Calculations with r2SCAN in VASP 6.6.1 were run on one candidate at a time to find which of 10 crystals that contain lutetium had a minimum direct gap of 5.474 eV, within 0.100 eV. Structural relaxation had been done earlier with PBE, and those structures were used as input.

For each candidate, the mean atomic mass was known beforehand:

\begin{tabular}{lr}
\hline
candidate & mean atomic mass (u) \\
\hline
Na2LaLuS4 (C2/m) & 61.0 \\
Cs2LaLuS4 (C2/m) & 88.5 \\
LaLu2YO6 (P4/mmm) & 67.4 \\
Lu2Si2O7 (C2/m) & 47.1 \\
LuTlSeS (R3m) & 122.6 \\
Rb2LaLuS4 (C2/m) & 76.6 \\
LuAl3O6 (R-3) & 35.2 \\
K2LaLuS4 (C2/m) & 65.0 \\
Lu4PClO4 (C2/m) & 83.0 \\
LaLuAl2O6 (Pmma) & 46.4 \\
\hline
\end{tabular}

Candidates were picked using a trend seen in earlier results for crystals that contain lutetium, where those with a higher mean atomic mass mostly showed a smaller minimum direct gap. Starting with K2LaLuS4, the result was 2.938 eV. Being too low, the value called for a crystal with a lower mean atomic mass. LuAl3O6, at 35.2 u, was chosen and gave 5.503 eV. This crystal met the tolerance, and the search ended with it. In total, two runs were made.